**Mean nearest-neighbour distance as a selection criterion for crystals of space group R3m**

The 14 crystals of space group R3m considered here are calculated one at a time with optB88-vdW in SIESTA, until one gives a mean nearest-neighbour distance of 2.9966 Å within 0.0400 Å.

The candidates and their known mean atomic masses are listed here.

```json
[
  {"candidate": "AlCu2Ir", "mean atomic mass (u)": 86.57},
  {"candidate": "Cd7Se3S4", "mean atomic mass (u)": 82.29},
  {"candidate": "LiInH2F2", "mean atomic mass (u)": 26.96},
  {"candidate": "AlBP2", "mean atomic mass (u)": 24.93},
  {"candidate": "Zn2SeS", "mean atomic mass (u)": 60.45},
  {"candidate": "Ge2Sb4Te5Se3", "mean atomic mass (u)": 107.66},
  {"candidate": "GaInS2", "mean atomic mass (u)": 62.17},
  {"candidate": "Cr3Fe2O8", "mean atomic mass (u)": 30.44},
  {"candidate": "CdZnS2", "mean atomic mass (u)": 60.48},
  {"candidate": "GaInSbP", "mean atomic mass (u)": 84.32},
  {"candidate": "GaAgTeSe", "mean atomic mass (u)": 96.04},
  {"candidate": "TaSi4Ge2C3", "mean atomic mass (u)": 47.46},
  {"candidate": "ScSbTe2Se", "mean atomic mass (u)": 100.18},
  {"candidate": "NiICl", "mean atomic mass (u)": 73.68}
]
```

The choice is guided by earlier results for crystals of space group R3m, in which a higher mean atomic mass is mostly accompanied by a larger mean nearest-neighbour distance. The first calculation, for GaInSbP, yields 2.5283 Å. The result falls short of the target. The next candidate is therefore Ge2Sb4Te5Se3, whose mean atomic mass is higher at 107.66 u, and it yields 2.9794 Å. With the target of 2.9966 Å met within the tolerance, the search ends here, after two runs, with this crystal.